Looking for the biaxial strain in the (001) plane that gives TiNbN2 (P4/mmm) an in-plane stress of 5.57 GPa (within 1.00 GPa). Using PBEsol in Quantum ESPRESSO. Settings are limited to -1.6, -0.8, +0.8 and +1.6 %. Other values cannot be run.

Run 1, at +1.6 %, gives 11.24 GPa.
So far the value is too high. We know that more stretching needs more tensile stress. That points to -0.8 %, which gives -6.02 GPa.
By a straight line through the last two points, the target lies at about +0.81 %. The run at +0.8 %, the closest setting available, gives 5.75 GPa.
Close enough to 5.57 GPa. Search done after three runs.

Here are the runs in the order they were done.

| strain (%) | in-plane stress (GPa) |
|---|---|
| 1.6 | 11.24 |
| -0.8 | -6.02 |
| 0.8 | 5.75 |